**Screening crystals that contain silicon for a target mean nearest-neighbour distance**

Out of 11 crystals that contain silicon, I wanted one whose mean nearest-neighbour distance came to 2.60 Å within 0.03 Å. I ran PBE calculations in SIESTA, one candidate after another.

For every candidate the mean atomic mass was already available, as listed below.

| candidate | structure | mean atomic mass (u) |
|---|---|---|
| Hf2SiSnO8 | P-1 | 52.65 |
| TiSi3O8 | R-3m | 21.68 |
| Ti2NbVSi4 | Pmmm | 43.99 |
| Ti4AlSiC2 | Pm | 33.82 |
| NiIrSi2 | P4mm | 76.77 |
| Hf2TaVSi4 | Pmmm | 87.65 |
| Pt4Si3Ge | Pm | 117.15 |
| ZrCuSi2 | P4/nmm | 52.73 |
| CoNi2PtSi4 | Pm | 60.47 |
| NiPt3Si4 | Pmc2_1 | 94.53 |
| SiGeSn2O8 | Pm | 38.84 |

I relied on a trend seen in earlier results for crystals that contain silicon: a higher mean atomic mass mostly came with a larger mean nearest-neighbour distance. I started with CoNi2PtSi4, which gave 2.32 Å. The result was below the target, so the next candidate needed a higher mean atomic mass. I chose Hf2TaVSi4 (87.65 u), which gave 2.61 Å. That was within the tolerance of the target, so this crystal was the one I was looking for.